Among 12 crystals that contain magnesium, I looked for one with a bulk modulus of 67 GPa within 2 GPa, calculating the bulk modulus with PET-MAD-S 1.6+D3(BJ) in UPET 0.3.1 for one candidate at a time. Table 1 lists the mean nearest-neighbour distance of each candidate, taken from earlier calculations.

```
candidate          structure  mean nearest-neighbour distance (Å)
MgCdI4                P2_1/m                               2.7534
MgCd4Te3Se2              R3m                               2.6941
Mg2Ag4Ge2Te5S3            P1                               2.4622
MgSbSe3                  R-3                               2.5465
MgBeHgS3                P3m1                               2.2914
Mg3ZnI8                P-3m1                               2.8784
MgHgS2                 P-4m2                               2.4697
Mg2Sn           antifluorite                               2.9035
Mg3Te2Se               I-4m2                               2.6835
MgSn2Br6               P-31m                               2.7558
MgZn4Se2S3               R3m                               2.3564
MgScSe2I               I-4m2                               2.6564
```

Among crystals that contain magnesium, a larger mean nearest-neighbour distance has in earlier calculations mostly gone together with a lower bulk modulus, and I relied on this to choose the next candidate.

I started the search with MgScSe2I, whose bulk modulus came out as 45 GPa.

Since the result is below the target, the next candidate was MgZn4Se2S3, with a smaller mean nearest-neighbour distance of 2.3564 Å. This gave 68 GPa.

This matches the target of 67 GPa within the tolerance, so the search ended here after two runs.